You wanted to know which of the 10 crystals that contain hydrogen has a band gap of 3.740 eV, within 0.100 eV. Since the band gap has to be calculated for one candidate at a time, I ran them one after another with WC in FLEUR. I should add that the structures used here had already been relaxed with PBEsol.

For every candidate the mean atomic mass was already available, as the table below shows.

```
candidate                  mean atomic mass (u)
BaPbH6 (R-3m)                                44
Rb2PtH4 (I4/mmm)                             53
K2PdH4 (I4/mmm)                              27
KH (rock salt)                               20
ZrCuH6 (R-3m)                                20
NbH (I4/mmm)                                 47
RbMgH3 (cubic perovskite)                    23
NaLi2H3 (P-3m1)                               7
NaLiH2 (P4/mmm)                               8
CuPbH3 (cubic perovskite)                    55
```

In earlier results for crystals that contain hydrogen, the ones with a higher mean atomic mass mostly have a smaller band gap, so I picked candidates with that in mind.

1. My first choice was KH, and its band gap turned out to be 3.302 eV.
2. This was too low, which called for a lower mean atomic mass. I chose NaLiH2 at 8 u, and the result was 3.563 eV.
3. Being too low, the result pointed to a crystal with a lower mean atomic mass. That was NaLi2H3, at 7 u, with a result of 3.697 eV.

That matches 3.740 eV, so this crystal is the one the search was after.